The task was to find the pressure that brought the lattice parameter c of ZnSe2C2 (Pc) to 6.7223 Å, within 0.0080 Å. Calculations were done with PBEsol in VASP. Only the settings 0, 2, 4, 6 and 8 GPa were accessible to the calculations.

The search began at 0 GPa, with a result of 6.8573 Å. So far the value had been too high. As pressure usually shortens the lattice parameters, the search continued at 4 GPa, where the result was 6.7623 Å. A straight line through the last two runs reached the target at about 5.7 GPa. The nearest available setting was 6 GPa, which gave 6.7217 Å. That result lay close enough to the target of 6.7223 Å, so no further runs were made.